**Control of the in-plane stress of MnS (R-3m) by biaxial strain in the (0001) plane**

The target is an in-plane stress of 1.7 GPa ± 0.2 GPa for MnS (R-3m). The required biaxial strain in the (0001) plane is found from SevenNet-0 runs in SevenNet 0.13.0. Calculations are available only at -1.6, -0.8, +0.8 and +1.6 %.

The run at −0.8 % returns −0.9 GPa. The current value is too low, and more stretching needs more tensile stress. The search therefore moves to +0.8 %, with 0.9 GPa. Linear estimation puts the target at about +1.51 %. The nearest setting available is +1.6 %, giving 1.7 GPa. The target is reached at +1.6 %, with 1.7 GPa.